**Target mean nearest-neighbour distance of Bi2Sb2Te3Se3 (single layer) reached through the biaxial strain in its plane**

The aim is a mean nearest-neighbour distance of 2.920 Å for Bi2Sb2Te3Se3 (single layer), within 0.001 Å. The biaxial strain in its plane required is searched for with PET-OMat-S in UPET. No settings other than -1.6, -0.8, 0, +0.8 and +1.6 % were considered in the runs.

The first calculation, at 0 %, results in 2.912 Å. It is known that stretching a crystal usually moves its atoms apart. As the current value is too low, +1.6 % is run next and gives 2.920 Å. The target of 2.920 Å is met within the tolerance, and the search is stopped.